Which of 12 crystals of space group Cmmm has a density of states near the Fermi level of 0.982 states/eV per atom, within 0.050 states/eV per atom? Candidates are calculated one after another with revPBE in Quantum ESPRESSO 7.5. Structures relaxed beforehand with PBEsol were used. The candidates are listed with their known mean atomic mass.

| candidate | mean atomic mass (u) |
|---|---|
| Pt3Rh | 172 |
| LaGaInPd | 107 |
| AuPt3 | 196 |
| NbWO4 | 57 |
| PdPt3 | 173 |
| LaGaInNi | 96 |
| HfNb2Si3 | 75 |
| CuPt3 | 162 |
| HfTi2Si3 | 60 |
| Ni2PdPt | 105 |
| FeNi2Pt | 92 |
| SrMn2O3 | 41 |

In choosing among the candidates, use is made of the observation that, for crystals of space group Cmmm, a higher mean atomic mass mostly goes with a higher density of states near the Fermi level.

1. First, SrMn2O3 is calculated. Its density of states near the Fermi level is 0.366 states/eV per atom.
2. Too low. A higher mean atomic mass is chosen next, that of Ni2PdPt (105 u), which yields 1.521 states/eV per atom.
3. From a straight line through the two latest results, a mean atomic mass of about 75 u is expected. Of the remaining crystals, HfNb2Si3 (75 u) is nearest, giving 0.491 states/eV per atom.
4. A linear estimate from the last two results places the target near a mean atomic mass of 89 u. The closest remaining candidate, FeNi2Pt at 92 u, yields 1.001 states/eV per atom.

This matches 0.982 states/eV per atom within the tolerance, so the search is concluded with this crystal.